Among 8 crystals of space group R-3, which one reaches an elastic constant C11 of 42.80 GPa, within 2.00 GPa? Calculations with MACE-MPA-0 in MACE go through them one at a time. Each candidate's formation energy is available from earlier work, summarised here:

| candidate | formation energy (eV/atom) |
|---|---|
| ScGaBi2O6 | −2.0608 |
| ZrCdB2O6 | −2.6224 |
| ZrHgB2O6 | −2.4170 |
| ScInBi2O6 | −1.9978 |
| RbSn2Sb3O12 | −1.5127 |
| Y2SnPbO6 | −2.5279 |
| ScAlBi2O6 | −2.3474 |
| La2AlRuO6 | −2.8297 |

The choice is guided by a trend seen earlier for crystals of space group R-3: those with a higher formation energy tend to have a lower elastic constant C11. Candidate one is ScGaBi2O6, and it gives 210.32 GPa. Above target. Next is RbSn2Sb3O12, chosen for its higher formation energy (−1.5127 eV/atom), and it gives 43.59 GPa. That is a match, which ends the search after two runs.